This section identifies a crystal among 11 crystals that contain zinc whose minimum direct gap equals 3.362 eV within 0.100 eV. Each candidate is calculated in turn with HSE06 in the unnamed plane-wave code. Before computing these values, we optimize the structures with r2SCAN. For every candidate, the mean atomic mass is already known and appears in the table below.

```json
[
  {"candidate": "Zn2TeSe (I-42d)", "mean atomic mass (u)": 84.33},
  {"candidate": "ZnCd5Te6 (P3m1)", "mean atomic mass (u)": 116.09},
  {"candidate": "La2ZnSiO6 (R-3)", "mean atomic mass (u)": 46.73},
  {"candidate": "Zn5Cd2Te7 (R3m)", "mean atomic mass (u)": 103.21},
  {"candidate": "ZnCu2GeSe4 (I-4)", "mean atomic mass (u)": 72.62},
  {"candidate": "ZnS (P6_3mc)", "mean atomic mass (u)": 48.72},
  {"candidate": "MgZnO2 (R-3m)", "mean atomic mass (u)": 30.42},
  {"candidate": "ZnSiO3 (Imm2)", "mean atomic mass (u)": 28.29},
  {"candidate": "Zn2CdO3 (Imm2)", "mean atomic mass (u)": 48.53},
  {"candidate": "Ca5ZnO6 (Amm2)", "mean atomic mass (u)": 30.15},
  {"candidate": "ZnCdGe2P4 (I-4)", "mean atomic mass (u)": 55.87}
]
```

The choice of candidates follows a trend seen in earlier results for crystals that contain zinc. In these, a higher mean atomic mass usually comes with a smaller minimum direct gap.

Our first calculation, for ZnCu2GeSe4, gives 1.049 eV. This is too low, so we turn to a crystal with a lower mean atomic mass: ZnSiO3, with a mean atomic mass of 28.29 u, gives 4.519 eV. From a straight line through the two most recent results, the target corresponds to a mean atomic mass of about 43.07 u. The closest remaining crystal is La2ZnSiO6 (46.73 u), with a result of 5.928 eV. With La2ZnSiO6, the value moves the wrong way, which shows that factors besides the mean atomic mass matter. We proceed with further candidates. A higher mean atomic mass should lower the result, so we calculate ZnCdGe2P4, with 55.87 u, and find 1.902 eV. A linear estimate from the last two results places the target near a mean atomic mass of 52.56 u. The nearest remaining candidate, ZnS with 48.72 u, yields 3.409 eV. This crystal is therefore the one we look for, and the search ends.